Which of 10 films that contain manganese has a net spin moment per atom of 1.02 μB, within 0.05 μB? We calculated the net spin moment per atom with r2SCAN in VASP 6.6.1, one candidate at a time. The structures used here had been relaxed with PBEsol. The candidates and their density of states near the Fermi level, taken from earlier calculations, are given below.

| candidate | crystal structure | film | DOS within 0.2 eV of the Fermi level (states/eV per atom) |
|---|---|---|---|
| Mn3Sn(0001) | P6_3/mmc | 6.4 Å | 0.908 |
| Mn3Ga(10-10) | – | 9 Å, Ga at the surface | 0.787 |
| MnNi2Sn(110) | Heusler | 6.3 Å | 0.463 |
| MnCrAl2Ge2(100) | – | 8 Å, Cr at the surface | 0.510 |
| Mn3Sb2P(10-10) | – | 10 Å, P at the surface | 0.392 |
| MnBi(10-10) | NiAs type | 14.6 Å | 0.374 |
| MnFeNi2(001) | – | 8 Å, Mn at the surface | 0.619 |
| MnRh2Sn(110) | Heusler | 4.4 Å | 0.559 |
| SrMn2P2(11-20) | P-3m1 | 3.8 Å | 0.575 |
| MnFeNi(110) | Pmmm | 4.0 Å | 0.779 |

For films that contain manganese, earlier results show that the net spin moment per atom is mostly larger where the density of states near the Fermi level is higher. The search made use of this. For Mn3Sn(0001), the first candidate, the net spin moment per atom is 2.48 μB. The result exceeds the target. MnCrAl2Ge2(100), with its lower density of states near the Fermi level of 0.510 states/eV per atom, gives 0.89 μB. A linear estimate places the target near a density of states near the Fermi level of 0.543 states/eV per atom. The closest remaining candidate is MnRh2Sn(110), with 0.559 states/eV per atom, which gives 1.19 μB. The search ends here with no result. The density of states near the Fermi level sought lies between 0.510 states/eV per atom and 0.559 states/eV per atom, as follows from the computed values and the search rule. None of the uncomputed candidates falls in this window. The closest result remains that of MnCrAl2Ge2(100), at 0.89 μB, against a target of 1.02 μB.